The task is to find the share of Bi replaced by Sb at which the transverse speed of sound of YBi (rock salt) reaches 2.5 km/s, within 0.1 km/s. This is answered by calculations with PBE in the unnamed plane-wave code. The settings for which runs can be made are limited to 0, 25, 50, 75 and 100 %. Values between or beyond these cannot be calculated.

The initial calculation at 50 % yields 2.2 km/s. This value is too low. Since a single run does not show in which direction to move, a second run is made at 75 %. It gives 2.3 km/s.

Since the last step went the right way but fell short, the next run is at 100 %. It yields 2.5 km/s. This is within the tolerance, and the search ends here.